Finding the biaxial strain in the (001) plane that gives CsO (Immm) a target volume per atom

At which biaxial strain in the (001) plane does the volume per atom of CsO (Immm) come to 27.115 Å³, within 0.100 Å³? Calculations with r2SCAN in GPAW 26.7.0 answer the question. The data set contains runs at -1.2, 0, +1.2 and +2.4 % only.

We start at 0 % and obtain 26.400 Å³. So far the result is too low. Because stretching a crystal usually gives it more volume, the next run uses +1.2 % and obtains 26.882 Å³. That step points the right way but falls short, so we go further, to +2.4 %, which yields 27.379 Å³. The search ends without a match. The target of 27.115 Å³ lies between the results for the neighbouring settings +1.2 % and +2.4 %, yet both miss the tolerance. Of the two, +1.2 % comes closest with 26.882 Å³. Linear interpolation puts the target at roughly +1.8 %.

All runs mentioned above appear in the table below, from first to last.

| strain (%) | volume per atom (Å³) |
|---|---|
| 0 | 26.400 |
| 1.2 | 26.882 |
| 2.4 | 27.379 |